Calculations with SevenNet-0 in SevenNet 0.13.0 are used to find, among 13 crystals that contain copper, one with a Debye temperature of 112.9 K within 9.0 K. Each calculation treats a single candidate. The mean atomic mass of each candidate is already known and is listed in the following table.

| candidate | structure | mean atomic mass (u) |
|---|---|---|
| Ga2CuPSe2 | I-4m2 | 65.32 |
| Al2CuPSe2 | I-4m2 | 51.07 |
| Al2CoCu | P4/mmm | 44.11 |
| In3Cu5 | P-6m2 | 82.77 |
| CoCu6Ag | P4/mmm | 68.51 |
| Mg2Cu3O5 | Imm2 | 31.92 |
| NiCuRh | I4mm | 75.05 |
| CuPTe2 | P-4m2 | 87.43 |
| Mg2Cu3O5 | I-4m2 | 31.92 |
| CuBiTe2 | P-4m2 | 131.93 |
| CoNiCuRu | I-4m2 | 70.56 |
| TiCu4GeSe6 | Cm | 70.71 |
| HfTiCu3 | P2_1/m | 83.40 |

The selection relies on a trend found earlier for crystals that contain copper: a higher mean atomic mass mostly accompanies a lower Debye temperature. The search begins with In3Cu5. Its Debye temperature is 176.7 K. Since the value is too high, the search moves to a higher mean atomic mass and takes CuPTe2 (87.43 u), which yields 117.6 K. The crystal sought has thereby been found, after two runs in total.